Calculations with PBEsol in VASP 6.6.1 determine at which share of Ti replaced by V the mean nearest-neighbour distance of TiC (rock salt) reaches 2.08 Å within 0.01 Å. Runs exist for 0, 33.3, 66.7 and 100 % and for no other setting.

At 0 %, the first run yields 2.15 Å. The first run, at the limit of the available settings, gave too high a value. Only the settings on one side are left, and 66.7 % is tried next: 2.08 Å. This lies within tolerance, so the search stops after two runs.